Target: a density of 5.66 g/cm³, within 0.08 g/cm³, among 11 crystals that contain selenium. Candidates are calculated one at a time with r2SCAN+D3(BJ) in VASP 6.6.1. Candidates and their known mean atomic mass:

```
candidate           mean atomic mass (u)
Sb8Se9 (R-3m)                       99.1
Ga6TeSe5 (Cm)                       78.4
MoSeS (Pm)                          69.0
Sb4Te5Se (P2/m)                    120.4
ZnSe (zinc blende)                  72.2
Sn2Se3S (P-6m2)                     84.4
NbInTe2Se2 (P-6m2)                 103.5
W2Mo2TeSe3S4 (Pm)                   87.7
NbW3SeS7 (Cm)                       79.0
Mo2SeS3 (Cm)                        61.2
W2Se3S (R3m)                       106.1
```

The choice relies on earlier results for crystals that contain selenium: where the mean atomic mass is higher, the density is mostly higher.

Candidate 1, Sb4Te5Se: density 6.28 g/cm³. A candidate with a lower mean atomic mass should bring the value down. The next one is NbInTe2Se2, whose mean atomic mass is 103.5 u, and it gives 6.72 g/cm³. Against the rule of thumb, NbInTe2Se2 lies further from the target. So mean atomic mass does not decide alone. The search goes on. A candidate with a lower mean atomic mass should bring the value down. The next one is Sn2Se3S, whose mean atomic mass is 84.4 u, and it gives 5.72 g/cm³. With a target of 5.66 g/cm³, this crystal meets the criterion, and no further crystals are needed.